Which of 14 copper-doped crystals has a substitution energy of 1.79 eV, within 0.20 eV? Candidates are run in turn with r2SCAN in the unnamed plane-wave code. For each candidate, the distance to the site's neighbours from earlier calculations is as follows.

```
candidate   crystal structure                                                              defect  mean distance to neighbours (Å)
Zn2CdTe3               P6_3mc                                          Cu-doped, cell of 36 atoms                           2.6039
MgGeAs2                 I-42d                                          Cu-doped, cell of 40 atoms                           2.3579
SrTiO3                 I4/mcm                                          Cu-doped, cell of 40 atoms                           1.9449
ZnSnAs2                 I-42d                                          Cu-doped, cell of 32 atoms                           2.3770
Ag2S3                    Fdd2                                          Cu-doped, cell of 30 atoms                           2.2306
MoN                    P6_3mc                                          Cu-doped, cell of 32 atoms                           2.2066
GeO2                     Pbcn                                          Cu-doped, cell of 24 atoms                           1.9329
V3Co                    Pm-3n                                          Cu-doped, cell of 32 atoms                           2.6124
MgTi2O5                  Cmcm                                          Cu-doped, cell of 48 atoms                           2.1097
ScZnAlO4                  R3m  Cu-doped, −3% biaxial strain in the (0001) plane, cell of 28 atoms                           1.9530
GaAs              zinc blende                                          Cu-doped, cell of 32 atoms                           2.3630
SrNi2Ge              P6_3/mmc                                          Cu-doped, cell of 32 atoms                           2.4553
Na2Nb4O11                C2/m                                          Cu-doped, cell of 34 atoms                           2.3473
Zr2InPd2Sb              I-42d                                          Cu-doped, cell of 24 atoms                           2.7184
```

Earlier results for copper-doped crystals show that those with a larger distance to the site's neighbours mostly have a lower substitution energy. This guides the choice of candidates.

1. Cu-doped Zn2CdTe3 is calculated first and gives 1.38 eV.
2. Too low. Moving to a smaller distance to the site's neighbours, Cu-doped SrNi2Ge (2.4553 Å) is calculated and yields 0.21 eV.
3. Against the rule of thumb, the result for Cu-doped SrNi2Ge increased the distance to the target. Distance to the site's neighbours does not account for everything, so further candidates are calculated. Since the result is below target, Cu-doped Na2Nb4O11 is chosen for its smaller distance to the site's neighbours of 2.3473 Å. It gives 3.40 eV.
4. By a linear estimate the target corresponds to a distance to the site's neighbours of about 2.4018 Å. The nearest remaining candidate, Cu-doped ZnSnAs2 (2.3770 Å), gives 0.97 eV.
5. Since the result is below target, Cu-doped MgGeAs2 is chosen for its smaller distance to the site's neighbours of 2.3579 Å. It gives 2.21 eV.
6. The result is too high. Cu-doped GaAs, with a larger distance to the site's neighbours (2.3630 Å), follows and gives 1.96 eV.

That matches the target of 1.79 eV, so this crystal is the one sought. The search is complete after six runs.